Among 8 crystals that contain aluminium, one is sought whose band gap lies within 0.1 eV of 0.5 eV. Candidates are calculated one after the other, using LDA in VASP. All calculations start from structures that had been relaxed with PBE.

The table below gives the known mean atomic mass of every candidate.

| candidate | structure | mean atomic mass (u) |
|---|---|---|
| VZn4AlO8 | P2/m | 33.4 |
| Al3Ga2AsP4 | R3m | 41.9 |
| Y2Sc4AlInN8 | P-1 | 38.2 |
| Al5Cd | P2/m | 41.2 |
| Al3CuIr | P3m1 | 67.3 |
| AlIn4Sb3P2 | R3m | 91.3 |
| AlCo | P2_13 | 43.0 |
| CsAlH4 | Cmc2_1 | 27.3 |

Earlier data on crystals that contain aluminium link the mean atomic mass to the band gap. A higher mean atomic mass there mostly means a smaller band gap. This directs the search.

The search starts with AlCo. The result is 0.0 eV.

Too low. VZn4AlO8 is chosen next for its lower mean atomic mass of 33.4 u. The result is 0.6 eV.

This crystal is the one sought. The search ends.